**Search among films that contain oxygen for a wanted electron affinity**

Calculations with LDA in CP2K 2026.2 were run one candidate at a time to find which of 12 films that contain oxygen had an electron affinity of 4.2 eV, within 0.1 eV. All structures used here had first been relaxed with PBEsol. For each candidate, the band gap was available from previous calculations. These values are listed here.

| candidate | crystal structure | film | band gap (eV) |
|---|---|---|---|
| NaSc2AgO4(010) | C2/m | 8.0 Å | 2.6 |
| Si2N2O(110) | – | 9 Å, N at the surface | 3.8 |
| MgO(11-20) | wurtzite | 5.0 Å | 2.5 |
| PbGeO3(001) | C2/m | 20.1 Å | 1.1 |
| AlInO3(10-10) | P6_3/mmc | 8.5 Å | 1.3 |
| SiGeO4(100) | Pmn2_1 | 8.4 Å | 0.9 |
| Sc2SeSO(11-20) | P6_3mc | 3.6 Å | 1.8 |
| Sc2SnO5(001) | Cmcm | 5.2 Å | 2.8 |
| ScAl2InO6(010) | P2_1/c | 5.1 Å | 2.0 |
| TiO2(010) | P2_1/c | 7.3 Å | 1.8 |
| Al2O3(110) | C2/m | 5.7 Å | 3.9 |
| GeO2(100) | Pbcn | 6.5 Å | 1.8 |

Previous results for films that contain oxygen pointed to a smaller electron affinity in those with a larger band gap, and this served as the guide for the search. We started with NaSc2AgO4(010), which gave 2.6 eV. Because the last result was too low, Sc2SeSO(11-20), with a smaller band gap of 1.8 eV, was calculated next and gave 4.2 eV. With this result close enough to 4.2 eV, the search among the crystals was complete.